**WMoTe4 (single layer): adjusting share of Te replaced by Se to reach a prescribed mean nearest-neighbour distance**

The aim is to find the share of Te replaced by Se at which the mean nearest-neighbour distance of WMoTe4 (single layer) reaches 2.6409 Å, within 0.0100 Å. This is determined by a series of PBEsol calculations in the unnamed plane-wave code. Within this study, a crystal can be evaluated at 0, 25, 50, 75 and 100 % only.

Starting at 75 %, one obtains 2.5602 Å.

The result lies below the target. To establish which way to proceed, the calculation is repeated at 25 %, with the result 2.6341 Å.

This agrees with the target of 2.6409 Å within the tolerance, and the search ends after two runs.